PET-OMat-S calculations in UPET locate the biaxial strain in the (0001) plane that gives Pb3SeS2 (P-3m1) a density of 7.780 g/cm³, within 0.010 g/cm³. The setup permits calculations at -3, -2, -1 and 0 % and at no other settings.

The first run, at 0 %, gives 7.553 g/cm³. The current result is too low, and stretching a crystal usually lowers its density. The search therefore tries -1 % next and obtains 7.623 g/cm³. A straight line through the last two runs reaches the target at about -3.2 %. The nearest available setting is -3 %, which gives 7.776 g/cm³. This lies within the tolerance around the target of 7.780 g/cm³, so the search stops after three runs.